## A target mean nearest-neighbour distance among crystals that contain nitrogen

Among 10 crystals that contain nitrogen, we search for one whose mean nearest-neighbour distance is 2.173 Å within 0.020 Å. The candidates are calculated one by one with SCAN, using VASP.

For every candidate we already know the mean atomic mass, as listed below.

| candidate | mean atomic mass (u) |
|---|---|
| Y3Al3Ga2N8 (Pm) | 37 |
| EuGeN2 (P3m1) | 63 |
| MgSnN2 (R3m) | 43 |
| Al3GaB2N6 (P3m1) | 21 |
| B4AsN3 (Pmm2) | 20 |
| YScGa2N4 (I-4) | 41 |
| In5As2N3 (I-4m2) | 77 |
| In2PN (P3m1) | 69 |
| GaInN2 (R-3m) | 53 |
| TiTaN2 (Imm2) | 64 |

Earlier results suggest a useful rule for crystals that contain nitrogen: those with a higher mean atomic mass mostly have a larger mean nearest-neighbour distance. The search followed this rule.

We start with EuGeN2, which gives 1.994 Å. To bring the value up, we take In5As2N3, which has a higher mean atomic mass (77 u). This gives 2.293 Å. A linear estimate from the last two results gives a mean atomic mass of about 71 u. The closest remaining candidate is In2PN, at 69 u. It gives 2.270 Å. To bring the value down, we take TiTaN2, which has a lower mean atomic mass (64 u). This gives 2.179 Å. This is within the tolerance of the target value, so this crystal is the one we wanted and no further candidates need to be checked.